### Finding a crystal with the right effective electron mass among crystals of four elements

Which of these 9 crystals of four elements has an effective electron mass of 1.37 mₑ, give or take 0.05 mₑ? We go through them one by one, computing the effective electron mass with r2SCAN-L in VASP.

The earlier calculations give us the band gap of every candidate, as the table shows:

```
candidate   structure  band gap (eV)
Mg2InCuS4       I-42m           1.36
HfZn2SnO6          R3           2.65
Na2AlBSe4         I-4           3.12
AlAg2BSe4         I-4           1.58
LiAlC2O6          R-3           4.93
MgZnGe2As4        I-4           0.59
Ti2SiGeO8       I-4m2           2.74
Mg2GeSnO6        C2/m           2.64
KAlC2O6           R-3           4.90
```

We lean on earlier results for crystals of four elements here, which show that those with a larger band gap mostly also have a larger effective electron mass.

The first calculation is for Na2AlBSe4, and the result is 0.25 mₑ.

We're below the target, so we pick KAlC2O6, whose band gap of 4.90 eV is larger. That gives 1.37 mₑ.

With that result, close to 1.37 mₑ, this crystal is the one the search was looking for.